Finding the biaxial strain in the (0001) plane that gives HfSiC2 (P3m1) a chosen strain normal to the plane

This section searches for the biaxial strain in the (0001) plane that brings the strain normal to the plane of HfSiC2 (P3m1) to -0.68 %, to within 0.20 %, using revPBE calculations in GPAW. The choice is limited to -1.6, -0.8, +0.8 and +1.6 %, since these are the only settings at which runs can be made.

The search starts at -1.6 %, with a result of 1.48 %. It is known that a crystal that is stretched in a plane usually gets thinner across it. As the value obtained so far is too high, the search moves to -0.8 %, and the result there is 0.75 %. Following a straight line through the last two runs, the target lies near +0.77 %. The next run uses +0.8 %, the nearest setting, and gives -0.78 %. The target, -0.68 %, is reached within the tolerance, so the search ends.

For reference, all of these runs are collected in the following table in the order they were carried out.

| strain (%) | normal strain (%) |
|---|---|
| -1.6 | 1.48 |
| -0.8 | 0.75 |
| 0.8 | -0.78 |